The question is which of 11 crystals that contain gold has a volume per atom of 19.21 Å³, within 0.40 Å³. It is answered by calculating the volume per atom of the candidates one by one, with PET-OMat-S in UPET. The table below gives the known mean atomic mass of all candidates.

```
candidate    structure  mean atomic mass (u)
Ag5AuSn2          Pmm2                 121.7
LiAu         CsCl type                 102.0
ScAuTe2          P-3m1                 124.3
Cu2AuSn          F-43m                 110.7
Mg6AuPd         P4/mmm                  56.2
GaAuTe2           R-3m                 130.5
MnAlNiAu          Pmmm                  84.4
V2MnAuO7            C2                  42.3
Cu2AuSn           Amm2                 110.7
YAu3        Cu3Au type                 170.0
CuAgAu2Sn2        Immm                 133.8
```

Earlier results for crystals that contain gold show that those with a higher mean atomic mass mostly have a larger volume per atom. This is used to guide the choice of the next candidate.

The calculation is first made for Cu2AuSn (Amm2), giving 16.46 Å³. The result lies below the target. For this reason CuAgAu2Sn2 is taken next, as its mean atomic mass is higher (133.8 u). A value of 19.83 Å³ is obtained. The next candidate is chosen with a straight line through the last two results, which meets the target at a mean atomic mass of about 129.6 u. This is closest to GaAuTe2 (130.5 u), which gives 25.09 Å³. The rule of thumb does not hold for GaAuTe2: its result has moved away from the target. Other factors besides mean atomic mass must play a part, and the search is continued. A lower mean atomic mass should bring the value down, so Ag5AuSn2 is chosen, with 121.7 u. Its result is 19.43 Å³. The target, 19.21 Å³, is met within the tolerance, so the search ends with this crystal after four runs.